The question here is at which strain along [001] under uniaxial stress the uniaxial stress of WMoC (Pca2_1) reaches -3.364 GPa, within 0.600 GPa. We answer it with r2SCAN calculations in VASP. We can run the calculation at -1.6, -0.8, +0.8 and +1.6 %, and at no other setting.

Our starting point is -1.6 %, which gives -6.537 GPa.

The result so far is too low, and more stretching needs more tensile stress. On that basis the search continues with +0.8 %, which returns 3.134 GPa.

Following a straight line through the last two runs leads to roughly -0.81 %. The closest available setting, -0.8 %, yields -3.281 GPa.

The result lies within the tolerance, which completes the search after three runs.